Finding the biaxial strain in the (001) plane that brings CeYCo4Si4 (C2/m) to a chosen density

We look for the biaxial strain in the (001) plane that brings the density of CeYCo4Si4 (C2/m) to 6.58 g/cm³, within 0.01 g/cm³, using PBE calculations in CP2K. We can compute the crystal only at -2, -1, 0 and +1 %.

The search opens at +1 % with a result of 6.32 g/cm³. The value so far is too low. Since stretching a crystal usually lowers its density, the next run moves to -1 %, which gives 6.49 g/cm³. A linear estimate places the target around -2.1 %. We take the nearest setting, -2 %, and obtain 6.58 g/cm³. That is within the tolerance, so the search stops here.